The question was which of these 12 crystals of three elements reaches an effective hole mass of 1.2 mₑ, give or take 0.1 mₑ. I worked through them one by one with LAK in VASP. I should mention that the geometries were relaxed beforehand with PBEsol. For each candidate, the minimum direct gap is known from calculations done before:

| candidate | structure | minimum direct gap (eV) |
|---|---|---|
| CdPb5Te6 | C2/m | 1.39 |
| InAlN2 | R3m | 1.58 |
| CdPbSe2 | P-4m2 | 1.58 |
| Ge3SnO8 | Immm | 2.23 |
| GaBiO3 | P6_3/mmc | 2.43 |
| ScAlO3 | cubic perovskite | 2.78 |
| ScInN2 | Pmmn | 2.69 |
| MgHfO3 | Cmce | 4.20 |
| Cu4SO | P-43m | 1.58 |
| LiNbS3 | C2/m | 0.96 |
| LiBiO3 | R3c | 1.30 |
| CdPb3Te4 | R-3m | 1.24 |

Among crystals of three elements, a larger minimum direct gap has mostly gone with a larger effective hole mass in earlier results. I let that steer which candidate to try. For CdPbSe2, my first calculation, I got 0.7 mₑ. As the last result was too low, the search moved to a larger minimum direct gap and took GaBiO3 (2.43 eV), giving 1.3 mₑ. That makes this the crystal I was after, matching 1.2 mₑ closely enough.